## Which strain along [100] under uniaxial stress gives the target mean nearest-neighbour distance for NbW2Si6 (C222)

I wanted to find the strain along [100] under uniaxial stress at which NbW2Si6 (C222) had a mean nearest-neighbour distance of 2.542 Å, to within 0.001 Å, and ran PET-OMAD-S calculations in UPET 0.3.1 to find it. Runs were possible at 0, +1, +2 and +3 % and at no other settings.

At +1 %, the first result was 2.546 Å.

Too high, and one point was not enough to know the direction. A second run at +2 % gave 2.542 Å. The result was within the tolerance, which ended the search after two runs.